Search over 11 crystals of space group Pbcn for a maximum zone-centre phonon frequency without LO shift of 747.43 cm⁻¹, to within 10.00 cm⁻¹. Calculations: r2SCAN in the unnamed plane-wave code, one crystal at a time. Previously calculated mean nearest-neighbour distance per candidate:

```
candidate  mean nearest-neighbour distance (Å)
HfO2                                    2.0360
MgH2                                    1.9081
GeO2                                    1.8663
SnS2                                    2.5274
SnO2                                    2.0350
W2C                                     2.1028
ZnTe2O5                                 1.9135
TiO2                                    1.8691
In2O3                                   2.1422
NbAlO4                                  1.8835
TaAlO4                                  1.8863
```

Within crystals of space group Pbcn, earlier results suggest that a larger mean nearest-neighbour distance mostly means a lower maximum zone-centre phonon frequency without LO shift. Candidates picked with that in mind.

Began with TaAlO4 and got 869.93 cm⁻¹. Too high, so next a crystal with a larger mean nearest-neighbour distance: SnO2 (mean nearest-neighbour distance 2.0350 Å), which gives 743.60 cm⁻¹. Match found: this is the crystal that was looked for. Search closed.